Strain along [010] under uniaxial stress as a control on the density of Hf2WMoN4 (C2/m)

We search for the strain along [010] under uniaxial stress that brings the density of Hf2WMoN4 (C2/m) to 13.305 g/cm³ within 0.010 g/cm³, using r2SCAN in VASP 6.6.1. Runs are available at -1.2, 0, +1.2 and +2.4 % and at no other setting.

A first calculation at 0 % gives 13.225 g/cm³. It is known that stretching a crystal usually lowers its density. As the present result is too low, the search continues with −1.2 % and finds 13.306 g/cm³. The value is close enough to the target, so the search concludes after two runs.